The question here is at which biaxial strain in the (0001) plane the strain normal to the plane of Al4In4Sb3AsP4 (R3m) reaches 0.537 %, within 0.050 %. We answer it with PBE calculations in the unnamed code. Keep in mind that runs are possible only at -1, -0.5, +0.5 and +1 %, and at no other setting.

At +1 %, our first calculation comes out at −0.510 %. The result is too low. It helps to recall that a crystal that is stretched in a plane usually gets thinner across it. Following that, we try +0.5 %, which gives −0.258 %.

A straight line through the last two runs reaches the target at about −1.08 %. The nearest setting we can use is −1 %, and it gives 0.531 %. This result is close enough to the target of 0.537 %, which ends the search.